Using SIESTA at the PBEsol level, we search for the biaxial strain in the (001) plane at which the volume per atom of TaCrN2 (P4/mmm) equals 10.474 Å³ within 0.040 Å³. The set of settings at which runs were possible comprises 0, +1.5, +3 and +4.5 % and no others.

The search starts at 0 % and returns 9.735 Å³.

The value obtained so far is too low. Since stretching a crystal usually gives it more volume, the next run used +3 %, which gave 10.212 Å³.

A linear estimate based on the last two runs places the target near +4.6 %. The closest available setting is +4.5 %, which yields 10.464 Å³.

The value thus meets the target of 10.474 Å³ within the stated tolerance, and the search ends here after three runs.